Here's the question. At what strain along [0001] under uniaxial stress does the minimum direct gap of Mg3GaInO6 (R3m) reach 2.74 eV, within 0.01 eV? We answer it with r2SCAN calculations in VASP. The structures weren't relaxed with the same method. That was done beforehand with PBEsol. We can't pick any setting we like. We can run at -4.5, -3, -1.5 and 0 %, and only there.

Start with 0 %. It comes out at 2.85 eV. Too high at the extreme setting. So we can drop that end and look only the other way. −1.5 % is next. The result is 2.81 eV.

Put a straight line through those two points. The target sits at roughly −4.1 %. We run −4.5 %, the nearest setting, and get 2.64 eV. Draw a straight line through the last two runs. It hits the target at about −2.7 %. The nearest setting we can use is −3 %. There we get 2.74 eV. Close enough to 2.74 eV. We can stop.